Among 12 crystals that contain niobium, one with a volume per atom of 16.75 Å³, to within 0.20 Å³, is sought. Each candidate is calculated in turn with PBEsol in VASP 6.6.1.

The mean atomic mass is already known for each candidate:

| candidate | structure | mean atomic mass (u) |
|---|---|---|
| Sr3ScNbO7 | I4mm | 42.7 |
| La2YNbO7 | Ama2 | 52.0 |
| ZrNbH4 | R-3m | 31.4 |
| NbNO | I4_1md | 41.0 |
| HfTa2NbC4 | R3m | 85.2 |
| Ta3Nb4C7 | C2/m | 71.3 |
| HfTa2Nb2N5 | I4mm | 79.6 |
| Ta3Nb2Si4C | Imm2 | 85.3 |
| Ta2NbC3 | Cmmm | 81.8 |
| Nb5W3 | Cmm2 | 127.0 |
| Nb12BiSb3 | Fm-3 | 105.6 |
| Zr3Nb2WN6 | Cmmm | 60.6 |

Earlier data on crystals that contain niobium show that the volume per atom is mostly larger where the mean atomic mass is higher. This holds for crystals that contain niobium and directs the search. HfTa2NbC4 comes first and gives a volume per atom of 11.25 Å³. The target lies above this value, so Nb5W3, at a higher mean atomic mass of 127.0 u, is calculated next: 16.71 Å³. This is the crystal sought. The search took two runs.